The aim here is to find the biaxial strain in the (100) plane at which InCuTe2 (C2/m) attains a volume per atom of 24.382 Å³, to within 0.020 Å³. The answer comes from calculations with PBE+D4, run in CP2K 2026.2. Within this study, a crystal can be computed at -1, -0.5, 0, +0.5 and +1 % only.

At 0 %, the starting point, the calculation returns 24.519 Å³. It is well established that stretching a crystal usually gives it more volume. As the current result was too high, the setting -0.5 % was the sensible next choice, and it returned 24.417 Å³.

The change was in the right sense but too small, and the search proceeds further, to -1 %, where the result is 24.321 Å³. This search finds no suitable setting. The results for the neighbouring settings -1 % and -0.5 % enclose 24.382 Å³, though neither comes within the tolerance. The nearer result belongs to -0.5 %, at 24.417 Å³, and a linear interpolation between the pair meets the target at about -0.68 %.